We search 10 crystals that contain sulfur for a density of 4.2 g/cm³, within 0.1 g/cm³, calculating one candidate after another with LDA in CP2K 2026.2. We already have the mean atomic mass of each candidate, shown below.

<table>
<tr><th>candidate</th><th>structure</th><th>mean atomic mass (u)</th></tr>
<tr><td>Mo3Se5S</td><td>Cm</td><td>79</td></tr>
<tr><td>Sc2GeTeS3</td><td>Imm2</td><td>55</td></tr>
<tr><td>CdS</td><td>P6_3mc</td><td>72</td></tr>
<tr><td>AlPS4</td><td>I222</td><td>31</td></tr>
<tr><td>CdSn2PbS4</td><td>C2/m</td><td>86</td></tr>
<tr><td>Cu3SeS2</td><td>P-6m2</td><td>56</td></tr>
<tr><td>CdHgTeS</td><td>Pmm2</td><td>118</td></tr>
<tr><td>Mg3Hg2Te3S2</td><td>Cm</td><td>92</td></tr>
<tr><td>ScGeSbS4</td><td>I-4m2</td><td>53</td></tr>
<tr><td>Zn3Cd2Se2S3</td><td>R3m</td><td>68</td></tr>
</table>

Earlier results for crystals that contain sulfur show that those with a higher mean atomic mass mostly have a higher density. We use this to choose the next candidate. The first candidate is Zn3Cd2Se2S3, and its density comes out as 5.1 g/cm³. That is too high, so the next pick has a lower mean atomic mass: ScGeSbS4, at 53 u. It gives 4.2 g/cm³. So this crystal is the one we were looking for.